At which biaxial strain in the (001) plane does the minimum direct gap of Mg3BN3 (P4/mmm) reach 1.98 eV, within 0.02 eV? I answer this with N12-SX calculations in VASP. Before these calculations, I relaxed the crystal structures with a different method, r2SCAN. You can choose among -3, -2, -1 and 0 %, since these are the settings at which runs can be done.

I start at 0 % and get 1.66 eV. Because the first setting was already the last one available in its direction, a value that is too low leaves me with one side to search. I pick -2 % and obtain 1.88 eV. By a straight line through the two most recent points, the target lies at about -2.9 %. At -3 %, the closest setting I can use, I get 1.99 eV. That is within the tolerance, which ends the search.